We search for the strain along [11-20] under uniaxial stress at which the effective hole mass of WMoTe3S (P3m1) reaches 1.04 mₑ within 0.01 mₑ, computing each run with rev-vdW-DF2 in VASP. Runs are possible only at -1, 0, +1 and +2 %, and the search therefore stays within this set.

We start at +2 % and obtain 0.97 mₑ. The first run uses the outermost setting and returns a value that is too low, so every remaining candidate lies on one side of it. The next run uses 0 % and gives 1.10 mₑ.

Drawing a straight line through the last two results, we expect the target at about +0.9 %. The run at +1 %, the nearest setting, yields 1.04 mₑ. That meets the tolerance, so no further run is needed.